Memo: strain along [100] under uniaxial stress needed to reach a target minimum direct gap for CuAgS (Cmcm)

Target: a minimum direct gap of 0.61 eV for CuAgS (Cmcm), within 0.02 eV. The setting varied is strain along [100] under uniaxial stress, and the minimum direct gap is calculated with r2SCAN using GPAW 26.7.0. Runs are available only at -1.2, 0, +1.2 and +2.4 %.

The first run, at 0 %, gives 0.46 eV.
A second point is needed to find the direction, as the value is too low. At -1.2 % it is 0.31 eV.
The next setting comes from a straight line through the last two runs, which hits the target at roughly +1.2 %. Nearest available is +1.2 %, with 0.60 eV.
This lies within tolerance of the target of 0.61 eV, and the search ends after three runs.